### Finding the share of Si replaced by C that gives Si (diamond) the wanted maximum zone-centre vibration frequency

Goal: find the share of Si replaced by C at which the maximum zone-centre vibration frequency of Si (diamond) is 546.05 cm⁻¹, give or take 20.00 cm⁻¹. The calculations are done with PBEsol in Quantum ESPRESSO. The available settings are 0, 12.5, 62.5, 87.5 and 100 %, and no others can be run.

Starting at 87.5 %, we get 1224.26 cm⁻¹. The value is too high, but one run does not show the direction. We try 62.5 % next and get 892.96 cm⁻¹. The last two runs, joined by a straight line, point to about 36 %. So we take 12.5 %, the closest available setting, which gives 593.74 cm⁻¹. A linear estimate based on the last two runs lands at about 5 %. The run at the nearest setting, 0 %, gives 509.31 cm⁻¹. So the target of 546.05 cm⁻¹ is bracketed by two neighbouring settings, 0 % and 12.5 %, without either being close enough. The closest result is 509.31 cm⁻¹, for 0 %. A linear estimate between the two puts the crossing at about 5 %.